**Finding the biaxial strain in the (111) plane that gives Na2MoO4 (spinel) the wanted volume per atom**

This search looks for the biaxial strain in the (111) plane that gives Na2MoO4 (spinel) a volume per atom of 13.017 Å³, within 0.020 Å³. All runs use PET-MAD-S 1.6 in UPET 0.3.1. Runs can only be done at the following settings: -1.5, -0.75, 0, +0.75 and +1.5 %.

We start at 0 % and get 13.257 Å³. Running -1.5 % next gives 13.027 Å³. The choice of side comes from the fact that stretching a crystal usually gives it more volume, and the value before it was too high. This is close enough to the target of 13.017 Å³, which ends the search after two runs.